Control of band gap in LiF (rock salt) by volume per atom

For LiF (rock salt), we seek the volume per atom that yields a band gap of 9.27 eV to within 0.05 eV, by means of PBEsol+D3(BJ) calculations in VASP 6.6.1. No settings other than 7.415, 7.569, 7.724, 7.878, 8.033 and 8.169 Å³ were included in the calculations.

The first calculation, at 8.033 Å³, gives 9.07 eV. This falls short of the target, and a single run does not indicate the direction of change, so a second run is performed at 7.878 Å³, giving 9.25 eV. The target is reproduced within the tolerance, and the search terminates at this point.